At which strain along [001] under uniaxial stress does the minimum direct gap of AlP (zinc blende) come to 3.37 eV, within 0.01 eV? This is answered with calculations using LDA in SIESTA. At settings other than 0, +0.8, +1.6 and +2.4 %, no runs could be done.

Starting at 0 % gives a value of 3.49 eV.
With the first run at the limit of the range and its value too high, only the settings on the far side were left to try. +1.6 % came next and gave 3.37 eV.
This meets the target within the tolerance, which ended the search.